# WSeS (R3m): adjusting pressure to reach a chosen density

At which pressure does the density of WSeS (R3m) come to 9.21 g/cm³, within 0.02 g/cm³? We answer this with PBE+D3(BJ) runs in VASP 6.6.1. The only settings we can calculate are 0, 1, 2 and 3 GPa.

We begin with 0 GPa, which yields 8.78 g/cm³.

So far the value is too low, and pressure raises the density. This points to 1 GPa as the next setting. It gives 8.95 g/cm³.

The value moves toward the target but does not reach it, so we go further to 3 GPa: 9.21 g/cm³.

This meets the target of 9.21 g/cm³, so no further runs are needed.